We want the biaxial strain in the (001) plane at which NaFeSn2O6 (C2/c) has an in-plane stress of −0.675 GPa, to within 0.100 GPa. The runs below use MACE-MPA-0 in MACE. Only the settings -1.6, -0.8, +0.8 and +1.6 % can be used here, so any value in between has to be judged from these runs.

We start at +1.6 %. This gives 1.514 GPa. At this point the result is too high. It is known that more stretching needs more tensile stress. Following that, the next run uses −0.8 %, and the value there is −0.738 GPa. That meets the target within the tolerance, which ends the search after two runs.